Among 9 crystals that contain zinc, the workflow searches for one with a formation energy of -1.194 eV/atom within 0.060 eV/atom. The formation energy is obtained from r2SCAN+D3(BJ) calculations in the unnamed plane-wave code, one candidate at a time.

Before the search begins, the mean nearest-neighbour distance of each candidate is taken from earlier calculations and listed in the table that follows.

| candidate | structure | mean nearest-neighbour distance (Å) |
|---|---|---|
| Zn3Te2Se | P3m1 | 2.53 |
| Zn2SiO4 | Pbam | 1.84 |
| Zn2In2S5 | R3m | 2.38 |
| ZnCdCl4 | C2/m | 2.50 |
| Zn6P3BrCl2 | P31m | 2.33 |
| Zn5Te2Se2S | R3m | 2.46 |
| ZnS | P6_3mc | 2.32 |
| ZrZnO3 | C2/m | 1.98 |
| ZnCdSn2O4 | P4/nmm | 2.13 |

Previous results for crystals that contain zinc point to a common trend, in which candidates with a larger mean nearest-neighbour distance mostly have a higher formation energy. This trend is used to pick the next candidate. The first candidate is Zn6P3BrCl2, with a calculated formation energy of -0.549 eV/atom. Since the value is too high, a candidate with a smaller mean nearest-neighbour distance is chosen next. This is ZnCdSn2O4, whose mean nearest-neighbour distance is 2.13 Å, and its result is -1.222 eV/atom. That meets the target of -1.194 eV/atom within the tolerance, and the search stops after two runs.